The question addressed is which of 16 crystals that contain niobium has an effective electron mass of 1.14 mₑ, within 0.03 mₑ. The effective electron mass is calculated one candidate at a time with LDA in SIESTA. Earlier calculations provide the band gap of every candidate, as shown below.

\begin{tabular}{lr}
\hline
candidate & band gap (eV) \\
\hline
Li2MgNb2O7 (I4/mmm) & 1.378 \\
LiTaNbAgO6 (R3) & 1.926 \\
Na2TaNbO6 (R3) & 2.582 \\
ScNbO4 (Cmmm) & 2.012 \\
Li3TaNb2O9 (Cm) & 2.430 \\
Na2TaNbO6 (P4/m) & 1.834 \\
NbGaO4 (C2/m) & 3.485 \\
NaNb2HO6 (R3) & 2.918 \\
Li2TaNbO6 (R-3) & 2.814 \\
NbSb2AsO10 (Amm2) & 1.167 \\
KNaNb2O6 (R3) & 2.013 \\
Li2TaNbO6 (P4/mmm) & 1.567 \\
Cs3TaNb2O9 (P4mm) & 1.433 \\
Nb2O5 (C2/c) & 2.491 \\
Rb3TaNb2O9 (Cm) & 1.764 \\
YNbO4 (C2/m) & 3.231 \\
\hline
\end{tabular}

Earlier results for crystals that contain niobium show that those with a larger band gap mostly have a larger effective electron mass. This trend is used to guide the choice of candidates. A first calculation was made for Li2TaNbO6 (R-3), giving 0.60 mₑ. To bring the result up, a candidate with a larger band gap is needed. The next calculation is for YNbO4, with a band gap of 3.231 eV, and gives 1.20 mₑ. Drawing a straight line through the last two results gives a band gap of about 3.189 eV for the target. Among those left, NaNb2HO6 (2.918 eV) is nearest, and it yielded 1.14 mₑ. With this result, the crystal sought is identified, and the search is stopped.